This search varies the biaxial strain in the (010) plane for Fe3CoNi8 (P2/m) until its volume per atom comes within 0.020 Å³ of 10.349 Å³. Each run uses LDA in the unnamed plane-wave code. Runs are possible only at -1.5, 0, +1.5 and +3 %.

We start at -1.5 % and get 10.089 Å³. Because stretching a crystal usually gives it more volume, a value that is too low calls for a step toward +1.5 %. That run yields 10.346 Å³. This meets the target of 10.349 Å³ within the tolerance, and the search stops.